Aim: to find the shear strain between [110] and [001] at which the Drude plasma energy of Rh (fcc) reaches 10.265 eV, within 0.003 eV. Method: r2SCAN calculations in the unnamed code. No setting other than 0, +2.25, +4.5 and +6.75 % can be used in the runs.

An initial run at 0 % returns 10.312 eV. The first run used an end setting of the range and its result was too high, so only settings on one side remain. The next is +2.25 %, which gives 10.274 eV. Not far enough yet. The next setting, +4.5 %, lies further in the same direction and returns 10.267 eV. The value is within the tolerance, which ends the search after three runs.